### Matching a target band gap among crystals that contain tin

The aim is to find, among 12 crystals that contain tin, one whose band gap is 0.657 eV within 0.050 eV. Candidates are done one at a time, with PBE+D3 in VASP 6.6.1. Before these calculations, all crystal structures had been relaxed with PBE. The mean atomic mass of each candidate is already known:

```
candidate,mean atomic mass (u)
GeSnO4 (P2_1/c),42.6
Cd2SnO4 (Pbam),58.2
Zn2GeSnO6 (R3),41.8
CsSnI3 (cubic perovskite),126.5
ZnSnO3 (Pnma),46.4
Si6GeSn2C3 (Cm),42.9
SnSiO4 (Pmn2_1),35.1
SnSe2 (P6_222),92.2
Cs2SnI6 (Fm-3m),127.3
CsRb2Sn3I9 (P-3m1),120.1
Si2SnC (R3m),46.7
CuAu3Sn4 (P-3m1),141.2
```

Among crystals that contain tin, those with a higher mean atomic mass mostly have a smaller band gap. Earlier results show this. The search uses it.

Si2SnC goes first and gives 0.000 eV. The result lies below the target. Next is SnSiO4, with a lower mean atomic mass of 35.1 u. It gives 1.727 eV. By a straight line through the last two results, the target lies near a mean atomic mass of 42.3 u. GeSnO4 comes closest among the rest (42.6 u) and gives 0.758 eV. A linear estimate from the last two results gives a mean atomic mass of about 43.4 u. The nearest remaining candidate is Si6GeSn2C3, with 42.9 u. Its result is 0.000 eV. After four runs, the search stops here. The wanted crystal should have a mean atomic mass from 42.6 u to 42.9 u. This follows from the results so far and the search rule. No remaining candidate lies in that window. The closest result was for GeSnO4, with 0.758 eV.